Find, with PBEsol in SIESTA 5.4.2, the pressure that gives AlCu3 (Fm-3m) a mean nearest-neighbour distance of 2.42 Å within 0.01 Å. The available settings are 0, 5, 10, 15 and 20 GPa, and no others.

The first run, at 5 GPa, gives 2.48 Å. So far the value is too high, and pressure usually brings the atoms closer together. This points to 15 GPa, giving 2.44 Å. A straight line through the last two runs reaches the target near 20.0 GPa. The nearest available setting, 20 GPa, gives 2.42 Å. This lies within the tolerance. Done after three runs.